Calculations with LAK, run in VASP, are used here to find the biaxial strain in the (0001) plane that brings the minimum direct gap of ScAlN2 (R-3m) to 2.27 eV within 0.01 eV. The structures themselves come from an earlier relaxation with LDA. The calculations can only be run at a fixed set of settings: -1, 0, +1 and +2 %.

The first run, at 0 %, gives 2.18 eV.
The value is below the target. With a single point the direction is unclear, so the next run is at -1 %, giving 2.08 eV.
Drawing a straight line through the last two results points to roughly +0.9 %. The closest setting on offer, +1 %, yields 2.27 eV.
That meets the target within the tolerance, so no further runs are needed.